### Tuning the mean nearest-neighbour distance of SiGe (zinc blende) by share of Ge replaced by C

The aim is the share of Ge replaced by C that brings the mean nearest-neighbour distance of SiGe (zinc blende) to 2.394 Å within 0.030 Å. The calculations use PBEsol in GPAW. Calculations are available only at 0, 25, 50, 75 and 100 %.

At 25 %, the first calculation yields 2.148 Å. The value is too low. One run cannot indicate the direction, so we add a second run at 75 %, which gives 1.995 Å.

The last step moved in the wrong direction, so the next run is at 0 %, on the other side. It gives 2.406 Å. This value falls within the tolerance, and no further runs are needed.